Finding the strain along [111] under uniaxial stress that gives SiO2 (Fd-3m) the wanted mean nearest-neighbour distance

At which strain along [111] under uniaxial stress does the mean nearest-neighbour distance of SiO2 (Fd-3m) reach 1.6130 Å, within 0.0005 Å? We answer this with calculations using PBEsol in VASP. The available settings are 0, +1.5, +3 and +4.5 %, and runs can only be done at these values.

The first run, at 0 %, gives 1.6100 Å. Our result is too low, so we need to move the setting. We know that stretching a crystal usually moves its atoms apart. That points us to +1.5 %, which gives 1.6131 Å. Good, that lies within the tolerance of the target value. The search ends here. Interpolating between the runs, the value would be exactly 1.6130 Å at about +1.45 %.